## Selection from silicon-doped crystals by substitution energy

The search covers 8 silicon-doped crystals, with a target substitution energy of 2.07 eV and a tolerance of 0.10 eV. Calculations are made with r2SCAN+D3(BJ) in VASP 6.6.1, one candidate at a time. The table below lists the change in volume per atom of every candidate, as obtained in earlier calculations.

| candidate | crystal structure | defect | change in volume (%) |
|---|---|---|---|
| WSe2 | P6_3/mmc | Si-doped, cell of 24 atoms | 1.325 |
| Pd3P2S8 | P-3m1 | Si-doped, cell of 26 atoms | -1.837 |
| Sb2S3 | Pnma | Si-doped, cell of 40 atoms | -0.780 |
| GeS2 | P4_2/nmc | Si-doped, cell of 24 atoms | -0.845 |
| GaSe | P-6m2 | Si-doped, cell of 32 atoms | -0.416 |
| As2Te3 | R-3m | Si-doped, cell of 35 atoms | -0.626 |
| BiI | C2/m | Si-doped, cell of 24 atoms | -1.778 |
| In2TeSe | P6_3mc | Si-doped, cell of 32 atoms | -1.327 |

The choice is guided by a trend seen in earlier results for silicon-doped crystals: the change in volume per atom and the substitution energy mostly rise together. The search starts with Si-doped BiI, for which 1.61 eV is obtained. Since the value is too low, Si-doped In2TeSe is calculated next for its larger change in volume per atom of -1.327 %. The result is 1.98 eV. The search among the crystals ends here, since this one fulfils the condition.